### Adjusting the isotopically pure lattice thermal conductivity at 300 K of InP (zinc blende) by share of P replaced by As

This section follows a search for the share of P replaced by As at which the isotopically pure lattice thermal conductivity at 300 K of InP (zinc blende) equals 76.78 W/(m K) within 3.00 W/(m K), using r2SCAN in the unnamed code. Runs exist for 0, 50, 75 and 100 % and for no other settings, so the question has to be answered on this grid.

A first calculation at 100 % yields 27.43 W/(m K). Since the first run, made at the end of the range, gave a value that was too low, every setting that could raise it lies on the same side. We take 50 % next and find 44.24 W/(m K). The change was in the right direction, yet too small. Going further, to 0 %, gives 78.45 W/(m K). This result is close enough to the target of 76.78 W/(m K), and the search stops after three runs. Between the runs, an interpolation places the exact value of 76.78 W/(m K) at about 2.4 %.